# Finding a crystal with a wanted electron affinity among films that contain indium

Using HSE06@PBE in GPAW, I calculated the electron affinity for one candidate at a time, to find which of 10 films that contain indium reaches 3.708 eV within 0.030 eV. For the structures themselves, I relied on an earlier relaxation with PBE. Earlier calculations provide the band gap for all of the candidates, which I list here.

| candidate | crystal structure | film | band gap (eV) |
|---|---|---|---|
| Ga2InP3(110) | Cmc2_1 | 3.9 Å | 2.91 |
| In3AsP2(100) | I-4m2 | 4.3 Å | 2.30 |
| Ga2In3As2P3(010) | Cm | 8.3 Å | 1.78 |
| AlGaInAs3(010) | Imm2 | 4.2 Å | 2.01 |
| AlGa2InP4(010) | Cm | 7.9 Å | 2.43 |
| Al2GaInP4(010) | Cm | 6.0 Å | 1.26 |
| AlIn2AsP2(11-20) | P3m1 | 8.3 Å | 2.01 |
| Al2GaIn2P5(010) | Cm | 8.0 Å | 2.14 |
| AlInAsP(11-20) | R3m | 10.3 Å | 1.51 |
| In3SbAsP(100) | – | 9 Å, As at the surface | 1.06 |

To choose the next candidate, I relied on earlier results for films that contain indium: those with a larger band gap mostly show a smaller electron affinity. The first calculation, for In3SbAsP(100), gave 3.949 eV. Since this exceeds the target, I turned to a crystal with a larger band gap, namely AlInAsP(11-20) (1.51 eV), and obtained 4.009 eV. Contrary to the rule of thumb, AlInAsP(11-20) moved the result away from the target. The band gap clearly does not decide the matter alone, and the search went on. As the value was too high, I moved to AlGaInAs3(010), whose band gap of 2.01 eV is larger. It gave 3.598 eV. A straight line through the last two results puts the target at a band gap of about 1.88 eV. Of the candidates left, Ga2In3As2P3(010) comes nearest, at 1.78 eV, and it gave 3.721 eV. This is the crystal sought. The search took four runs in total.